## Target mean nearest-neighbour distance for CoNi3Si8 (Cmmm): search over biaxial strain in the (010) plane

Calculations with PBEsol in VASP are used to determine the biaxial strain in the (010) plane at which the mean nearest-neighbour distance of CoNi3Si8 (Cmmm) equals 2.3176 Å, within 0.0008 Å. Runs can be performed at 0, +0.75, +1.5 and +2.25 %, and at no other setting.

A first calculation at 0 % gives 2.3012 Å. It is known that stretching a crystal usually moves its atoms apart. As the value was too low, the search moved to +1.5 %, and the result was 2.3116 Å. A straight line through the last two runs reaches the target at about +2.37 %. The nearest available setting is +2.25 %, which gives 2.3170 Å. This lies within the tolerance of the target value, and the search ends here.